Tuning the mean nearest-neighbour distance of Si2GeC (Pmn2_1) by biaxial strain in the (001) plane

For Si2GeC (Pmn2_1), the biaxial strain in the (001) plane is sought at which the mean nearest-neighbour distance equals 2.0290 Å to within 0.0005 Å. The runs are done with TPSS in VASP 6.6.1. Runs are available only at -0.75, 0, +0.75 and +1.5 %.

A first calculation at 0 % yields 2.0225 Å. So far the value was too low. The next setting, +0.75 %, lies on the side indicated by the fact that stretching a crystal usually moves its atoms apart. Its result was 2.0257 Å. A linear estimate from the last two results puts the target near +1.52 %. The closest setting is +1.5 %, which gives 2.0289 Å. This lies within the tolerance of the target, so the search ends.

Below, each run appears in the order in which it was made.

```
strain (%),mean nearest-neighbour distance (Å)
0,2.0225
0.75,2.0257
1.5,2.0289
```